For Si6SnPb (R3m), the biaxial strain in the (0001) plane is varied until the calculated density equals 4.259 g/cm³ within 0.005 g/cm³. All runs use PBE in Quantum ESPRESSO. Only the following settings can be evaluated: -1.5, -1, -0.5 and 0 %.

At -1.5 %, the initial run gives 4.327 g/cm³.

The value so far is too high. Since stretching a crystal usually lowers its density, the next run uses -0.5 %, which gives 4.262 g/cm³. The result is close enough to the target, and the search stops after two runs.